Suppose we need the density of AlW2Mo3 (Pm) to be 11.39 g/cm³, within 0.02 g/cm³. We find the biaxial strain in the (100) plane that achieves this by calculating with EAM in LAMMPS at one setting after another. Keep in mind that the search is limited to the settings -1, 0, +1 and +2 %, because runs can only be carried out at these.

To start, we try -1 %, which gives 11.79 g/cm³. The result so far is too high. Since stretching a crystal usually lowers its density, the next setting should lie on the side that corrects this, so we ran +1 %, which gave 11.53 g/cm³.

A straight line through the last two runs reaches the target at about +2.1 %. The nearest available setting is +2 %, which gives 11.39 g/cm³. That is close enough to the target of 11.39 g/cm³, and no further runs were needed. In total the search took three runs.

The table below lists every run described above, in the order in which it was made.

```
strain (%)  density (g/cm³)
-1                    11.79
1                     11.53
2                     11.39
```